## Mean nearest-neighbour distance of GeSnSe2S2 (single layer) as a function of share of Se replaced by Te

Calculations with PET-MAD-S 1.6 in UPET are used to find the share of Se replaced by Te at which GeSnSe2S2 (single layer) attains a mean nearest-neighbour distance of 2.5670 Å, to within 0.0050 Å. Runs can be carried out at 0, 25, 50, 75 and 100 %, and at no other setting.

A first calculation at 50 % yields 2.5581 Å. To learn which way to move from a value below the target, a second calculation is carried out at 75 %. It gives 2.5824 Å. No available setting meets the target within the tolerance. The target of 2.5670 Å lies between the results for the neighbouring settings 50 % and 75 %, but neither result is close enough. The nearest is 50 %, with 2.5581 Å, and a linear interpolation between the two reaches the target at about 59 %.